I am looking for the biaxial strain in the (001) plane at which the minimum optical phonon frequency of ZnNi (P4/mmm) comes to 216.8 cm⁻¹ (within 0.5 cm⁻¹), using PET-OMat-S in UPET 0.3.1. I can only run calculations at the following settings: 0, +1, +2 and +3 %.

At 0 % I get 213.4 cm⁻¹. First run: extreme setting, value too low. Remaining settings lie on one side. Run at +2 % gives 220.0 cm⁻¹. From a straight line through the two most recent points, the target should be near +1.0 %. Running at +1 %, the closest available setting, gives 216.8 cm⁻¹. That is close enough to the target of 216.8 cm⁻¹, and the search ends here.